Among 11 crystals of three elements, the aim was a maximum zone-centre phonon frequency without LO shift of 1021.0 cm⁻¹ to within 30.0 cm⁻¹. Each candidate was calculated in turn with MACE-MPA-0+D3(BJ) in MACE. The mean atomic mass was already known for each candidate and is listed below.

| candidate | mean atomic mass (u) |
|---|---|
| TaSbO5 (I4mm) | 54.67 |
| MgSiO3 (R-3c) | 20.08 |
| Yb2SO (P4/mmm) | 98.54 |
| Ga3AlAs4 (P3m1) | 66.98 |
| Hg2TeSe (P-4m2) | 151.94 |
| Al4As3P (Pmm2) | 45.46 |
| Bi4Sb2Te9 (C2/m) | 148.52 |
| Zn2SO4 (P2/c) | 32.40 |
| Al5Ga2As7 (C2) | 57.06 |
| Sr2PbO4 (I4/mmm) | 63.78 |
| ScAlO3 (C2/m) | 23.99 |

The choice was guided by earlier results for crystals of three elements: a higher mean atomic mass mostly went with a lower maximum zone-centre phonon frequency without LO shift.

We started with Sr2PbO4, which gave 636.0 cm⁻¹. The value fell short of the target, so we moved to a lower mean atomic mass and took MgSiO3 (20.08 u), which gave 1028.7 cm⁻¹. This was the crystal the search had been looking for, found after two runs.